Which of 15 crystals of space group Cm has a density of 8.28 g/cm³, within 0.20 g/cm³? We calculate the density with PBEsol in VASP, one candidate at a time. Each candidate comes with a known mean atomic mass, shown in this table.

| candidate | mean atomic mass (u) |
|---|---|
| Zn4CdTe5 | 101.19 |
| TaNbMo2As8 | 88.76 |
| Al3Ga3SbN5 | 40.16 |
| Cd7HgTe8 | 125.52 |
| Ti2FeTe3Se | 87.62 |
| TiTa2PbSe8 | 104.06 |
| ZnCd3Te4 | 114.13 |
| Si3Sn4Pb | 95.79 |
| Li2HgSnSe3S | 75.27 |
| CdGe2SnN4 | 54.05 |
| Al2Ga2PN3 | 33.30 |
| Mg5SeS4 | 32.87 |
| Pb2TeSe | 155.24 |
| Si3GeC4 | 25.62 |
| Sc5AlInN7 | 33.19 |

Earlier results tell us something useful here: among crystals of space group Cm, the density is mostly higher when the mean atomic mass is higher. The choice of candidates follows this trend. Starting with ZnCd3Te4, we get a density of 5.81 g/cm³. Since we are below the target, we move to a higher mean atomic mass and try Pb2TeSe, with a mean atomic mass of 155.24 u. This gives 8.36 g/cm³. This lies within the tolerance of the target, so we have found our crystal.